At which pressure does the lattice parameter b of ZrHfGa2P4F2 (Imm2) reach 14.8034 Å, within 0.0060 Å? Calculations with PBEsol in the unnamed plane-wave code answer this. The calculations can be done at 0, 2, 4 and 6 GPa only.

A first run at 6 GPa gives 14.7919 Å.

A value that is too low calls for a change of setting. Since pressure usually shortens the lattice parameters, the change went toward 4 GPa. This gave 14.8240 Å. Between the neighbouring settings 4 GPa and 6 GPa, the result passes the target of 14.8034 Å. Neither result is within the tolerance. The closest value is 14.7919 Å, from 6 GPa. A straight line between the two points meets the target at about 5.3 GPa.